## Finding the pressure that gives Mg4Zn3O7 (R-3m) the wanted minimum direct gap

The goal is a minimum direct gap of 2.59 eV for Mg4Zn3O7 (R-3m), within 0.01 eV. We vary the pressure and calculate each setting with PBEsol in VASP. Only 0, 2, 4 and 8 GPa are available as settings for the runs.

The first run, at 0 GPa, gives 2.35 eV. We begin at the edge of the range and get a value that is too low. This leaves one direction open, so we continue with 2 GPa and obtain 2.41 eV. From the last two runs, a linear estimate gives about 8.0 GPa. The nearest setting we can use is 8 GPa, and it gives 2.59 eV. The result falls within the tolerance, and we stop after three runs.